At which strain along [010] under uniaxial stress the uniaxial stress of La2Al6AgAu (P4mm) reaches -1.297 GPa, within 0.200 GPa, is determined below by a series of PBEsol calculations in VASP 6.6.1. The available runs are restricted to the settings -2, -1, +1 and +2 %.

Starting at -2 %, the calculation returns -2.539 GPa. As the current value is too low and more stretching needs more tensile stress, the search moves to -1 %. The result there is -1.230 GPa. With this result the target of -1.297 GPa is met within the tolerance, and the search ends.